The strain along [111] under uniaxial stress at which the density of SiSn (zinc blende) reaches 4.46 g/cm³, within 0.01 g/cm³, is sought by calculations with rSCAN in VASP. Only the settings -1, 0, +1 and +2 % are available for runs.

The first run, at +2 %, gives 4.40 g/cm³. The value obtained so far is too low. Since stretching a crystal usually lowers its density, +1 % was run next, and 4.43 g/cm³ was obtained. A linear estimate from the last two runs places the target at about 0.0 %. The run is made at 0 %, the nearest available setting, and gives 4.45 g/cm³. This meets the target: at 0 %, a value of 4.45 g/cm³ is obtained.

All runs described above are listed below in the order in which they were made.

| strain (%) | density (g/cm³) |
|---|---|
| 2 | 4.40 |
| 1 | 4.43 |
| 0 | 4.45 |